Crystals that contain tungsten: a search by formation energy

Among 12 crystals that contain tungsten, which one has a formation energy of 1.052 eV/atom, within 0.100 eV/atom? I find out with PBEsol calculations in GPAW 26.7.0, one crystal at a time. The mean atomic mass is known for all candidates. The table below shows it.

```
candidate   structure  mean atomic mass (u)
TaW3Mo2          Amm2                154.06
Co3W3SiGe2        P-6                100.18
Ba2CeWS6       P4/mmm                 79.10
WSiGe2          P-4m2                 89.30
WGe3O8             C2                 44.14
HfWSiGeO8        Imm2                 49.25
TaW3C2N2         Pmm2                 98.06
Co7W           P4/mmm                 74.55
Ru6WMo          P-6m2                110.78
TaWAs4           Cmmm                110.75
TaWSiC           C2/m                101.22
CuW2         fluorite                143.74
```

Among crystals that contain tungsten, earlier results show that a higher mean atomic mass mostly comes with a higher formation energy. So I use the mean atomic mass to decide which candidate to try.

1. My first calculation is for WGe3O8, which gives -1.531 eV/atom.
2. The result is below the target. I therefore choose CuW2, with a higher mean atomic mass of 143.74 u, and get 1.117 eV/atom.

That fits 1.052 eV/atom within the tolerance, and the search ends after two runs.